**The biaxial strain in the (010) plane required for a chosen density in MgGeO3 (Cmcm)**

We want the biaxial strain in the (010) plane at which MgGeO3 (Cmcm) has a density of 5.18 g/cm³, to within 0.02 g/cm³. The runs use SCAN in VASP. The available settings are -2, -1, 0, +1 and +2 %. There are no runs at any other setting.

The first run is at 0 % and gives 5.29 g/cm³. Current value: too high. The physics says that stretching a crystal usually lowers its density, so the next setting is +1 %, and it yields 5.21 g/cm³.

Same direction, one step further: +2 %, with 5.13 g/cm³. The results for +1 % and +2 %, two neighbouring settings, lie on either side of 5.18 g/cm³. Neither is within the tolerance. Closest is +1 %, at 5.21 g/cm³. Joining the two results with a straight line, the target is reached at about +1.4 %.